Goal: find the pressure at which Sb (Pm-3m) has a lattice parameter a of 3.081 Å, give or take 0.001 Å. Method: PBE in ABINIT. The settings we could run are 0, 0.5, 1 and 1.5 GPa. Nothing in between was computed.

At 0 GPa the result is 3.107 Å. The value so far is too high. Since pressure usually shortens the lattice parameters, the next run goes to 1 GPa, which gives 3.089 Å.

Drawing a straight line through the last two results puts the target near 1.44 GPa. I ran the nearest setting, 1.5 GPa, and got 3.081 Å. Good enough. The search ends here, after three runs in total.